Which strain along [1-100] under uniaxial stress brings the maximum zone-centre phonon frequency without LO shift of SiGe (wurtzite) to 417 cm⁻¹, give or take 1 cm⁻¹? The answer comes from r2SCAN calculations in the unnamed code. No values are stored for settings other than -2, -1, 0, +1 and +2 %.

The search opens with a run at 0 %, which gives 413 cm⁻¹. At this point the value is too low. To find out which way to go, a run at +2 % is added, and it gives 410 cm⁻¹. A linear estimate from the previous two runs gives about -2.7 %. Next comes -2 %, the nearest available setting, with 421 cm⁻¹. Drawing a straight line through the last two results puts the target near -0.5 %. The closest setting on offer, -1 %, gives 417 cm⁻¹. This is within the tolerance, so the search ends here.